The task is to find which of 12 crystals that contain germanium has a Young's modulus of 243 GPa, to within 10 GPa. We work through the candidates one by one. The calculations use LDA in VASP 6.6.1.

For each candidate, the volume per atom is already known from earlier calculations. The table shows these values.

```
candidate     structure  volume per atom (Å³)
Si2Ge3Sn          I-4m2                23.238
NaAlGe     half-Heusler                20.305
SiGeO4             Cmmm                 8.441
RuGe              P2_13                13.856
HfPtGe     half-Heusler                18.597
TiPtGe     half-Heusler                16.963
MnCo2Ge         Heusler                11.023
TiNiGe     half-Heusler                14.253
Cr3Ge2            P-6m2                13.217
SiGe9             I-4m2                21.941
MoSiGe             I4mm                13.865
ZrPtGe     half-Heusler                18.930
```

Among crystals that contain germanium, a larger volume per atom mostly goes with a lower Young's modulus. This is known from earlier results. It guided my choice.

The search begins with SiGeO4. Its Young's modulus is 433 GPa. The value is too high, so the next crystal needs a larger volume per atom. We try TiPtGe (16.963 Å³) and get 175 GPa. A straight line through the last two results puts the target at a volume per atom of about 14.717 Å³. Of the crystals left, TiNiGe comes closest, at 14.253 Å³. It gives 239 GPa. That matches the target of 243 GPa within the tolerance. The search ends with this crystal.